Suppose we want the c-axis lattice thermal conductivity at 300 K of Si (diamond) to be 124.2 W/(m K), give or take 0.4 W/(m K). What biaxial strain in the (001) plane is needed? Calculations with PBEsol, using GPAW 26.7.0, will tell us. We are limited to a fixed set of settings here, namely -1, -0.5, +0.5 and +1 %, so no other values can be chosen.

Starting at -1 %, we obtain 132.6 W/(m K). Our first run sat at one end of the range of settings, and the value it gave was too high. The only way forward is towards the other end, so we try -0.5 % next and obtain 130.8 W/(m K). If we draw a straight line through the last two results, it meets the target at roughly +1.33 %. We therefore run at +1 %, the closest available setting, and get 124.0 W/(m K). This lies within the tolerance, so the search is finished after three runs.